## Biaxial strain in the (001) plane as a control on the volume per atom of GaIn3Se4 (I-42m)

We ask at which biaxial strain in the (001) plane the volume per atom of GaIn3Se4 (I-42m) reaches 24.35 Å³, within 0.03 Å³, and answer this with calculations using LDA in the unnamed code. We restrict the runs to -0.5, 0, +0.5 and +1 %, and no intermediate settings are computed.

At 0 %, the first calculation yields 24.52 Å³. The current result is too high, and stretching a crystal usually gives it more volume. The next run therefore uses -0.5 % and yields 24.34 Å³. The value now falls within the tolerance, which ends the search after two runs. Between the runs, an interpolation places the exact value of 24.35 Å³ at about -0.472 %.